Problem: find the pressure for which the calculated density of BaLiLaTeO6 (F-43m) lies within 0.1 g/cm³ of 6.9 g/cm³. Method: PBE, in VASP. Only the following settings are available for runs: 0, 4, 8 and 16 GPa.

At 0 GPa, the starting point, the result is 6.4 g/cm³. Our current result is too low. We know that pressure raises the density, and this tells us to move to 4 GPa. There the value is 6.6 g/cm³. From a straight line through the last two points we estimate 10.0 GPa. The closest setting available is 8 GPa, giving 6.8 g/cm³. The value falls within the tolerance, so no further runs are needed. In all, the search took three runs.